Finding the biaxial strain in the (001) plane that gives MgGeN2 (Pna2_1) a chosen volume per atom

Task: find the biaxial strain in the (001) plane that brings the volume per atom of MgGeN2 (Pna2_1) to 11.84 Å³. The result may deviate by 0.02 Å³. We compute with PBE in ABINIT 10.8.3. The search is limited to the settings -2.25, -1.5, -0.75 and 0 %.

The first run is at -0.75 %. It gives 11.98 Å³. The value so far is too high. We know that stretching a crystal usually gives it more volume. The next setting is therefore -2.25 %. It gives 11.72 Å³. The linear estimate from the last two runs is about -1.56 %. We run the nearest setting, -1.5 %. The result is 11.85 Å³. This matches the target of 11.84 Å³ within the tolerance. The search ends after three runs.